Which share of Se replaced by S gives SnSe2 (single layer) a mean nearest-neighbour distance of 2.659 Å, within 0.007 Å, is the question here, and calculations with PET-OMat-S in UPET settle it. Only the settings 0, 37.5, 62.5, 75 and 100 % enter the calculations, so the answer must come from among them.

The first run, at 75 %, gives 2.623 Å.

This is too low, and a single run does not show which way to go, so a second run follows at 62.5 %. It gives 2.634 Å.

The two most recent runs define a straight line that meets the target at about 34 %. The run at 37.5 %, the nearest available setting, gives 2.662 Å.

This is within the tolerance of the target value, so the search ends.

The following table collects each run in turn, from first to last.

| share replaced (%) | mean nearest-neighbour distance (Å) |
|---|---|
| 75 | 2.623 |
| 62.5 | 2.634 |
| 37.5 | 2.662 |